At which strain along [100] under uniaxial stress does Sr2CoCuO6 (P4/mmm) have a volume per atom of 11.077 Å³? Tolerance 0.008 Å³. Runs use PBEsol in VASP 6.6.1. The available settings are -2, -1, 0, +1 and +2 %. Nothing in between can be run.

First run at 0 %: 11.038 Å³. So far the value is too low. We know that stretching a crystal usually gives it more volume. That points to +1 %, which gives 11.079 Å³. This is within the tolerance of the target. The search ends.